**Pressure and the effective electron mass of AlBN2 (P-6m2)**

For AlBN2 (P-6m2), the pressure is sought at which the effective electron mass equals 0.746 mₑ, with a tolerance of 0.008 mₑ. The values are obtained from calculations with MS2 in VASP 6.6.1. The calculations rest on crystal structures obtained beforehand by relaxation with PBE+D3(BJ). Calculations can be performed only at the following settings: 0, 0.5, 1, 1.5 and 2 GPa.

An initial calculation at 2 GPa yields 0.641 mₑ. Because the initial run employed an extreme setting and its result fell short of the target, the search can continue in one direction only. The setting 1.5 GPa is taken next and yields 0.671 mₑ. The last run approached the target but did not reach it. Continuing in the same direction, a calculation at 1 GPa returns 0.704 mₑ. A straight line through the last two runs reaches the target at about 0.36 GPa. The nearest available setting is 0.5 GPa, which gives 0.746 mₑ. The target is thereby reached within the tolerance, and the search closes after four runs.